This search targets a minimum direct gap of 1.66 eV (within 0.05 eV) among 15 crystals of space group Cm. I calculate candidates one by one with rev-vdW-DF2 in VASP. I start from the volume per atom values of the candidates, known from earlier calculations and collected in the following table.

```json
[
  {"candidate": "Tl6SbPO6", "volume per atom (Å³)": 21.690},
  {"candidate": "SbP5", "volume per atom (Å³)": 20.956},
  {"candidate": "GePb7O8", "volume per atom (Å³)": 18.567},
  {"candidate": "Al4Se3S", "volume per atom (Å³)": 24.239},
  {"candidate": "Ga2SeS", "volume per atom (Å³)": 23.158},
  {"candidate": "Ga4Se3S", "volume per atom (Å³)": 24.101},
  {"candidate": "In4Se3S", "volume per atom (Å³)": 29.034},
  {"candidate": "Ge4TeSeS2", "volume per atom (Å³)": 23.537},
  {"candidate": "Ti2Sn3Se5S5", "volume per atom (Å³)": 23.213},
  {"candidate": "Al3B3PN5", "volume per atom (Å³)": 12.128},
  {"candidate": "Ge2BiSb3S8", "volume per atom (Å³)": 23.550},
  {"candidate": "Ga3InSe4", "volume per atom (Å³)": 26.173},
  {"candidate": "Bi2Te2S", "volume per atom (Å³)": 31.708},
  {"candidate": "GaIn3Se3S", "volume per atom (Å³)": 27.769},
  {"candidate": "W4Te7Se", "volume per atom (Å³)": 24.887}
]
```

In earlier results for crystals of space group Cm, candidates with a larger volume per atom mostly showed a smaller minimum direct gap. I choose the next candidate accordingly.

I start with Ge2BiSb3S8, whose minimum direct gap comes out as 0.23 eV. With the result below the target, I move to Al3B3PN5, whose volume per atom of 12.128 Å³ is smaller. The calculation gives 1.65 eV. This crystal is the one sought, as its value is close enough to 1.66 eV to meet the tolerance.